For Mg2SiO4 (Pnma), we look for the pressure that gives a minimum direct gap of 4.802 eV within 0.020 eV. Each run is a calculation with PBE in VASP 6.6.1. Calculations can be carried out only at the following settings: 0, 2.5, 5 and 7.5 GPa.

The run at 7.5 GPa serves as a starting point and gives 5.020 eV. An initial value above the target, obtained at the limit of the range, left settings on only one side to try. Next was 2.5 GPa: 4.791 eV. With this value the target of 4.802 eV is met within the tolerance, and the search is finished. An interpolation between the runs places the exact value of 4.802 eV at about 2.74 GPa.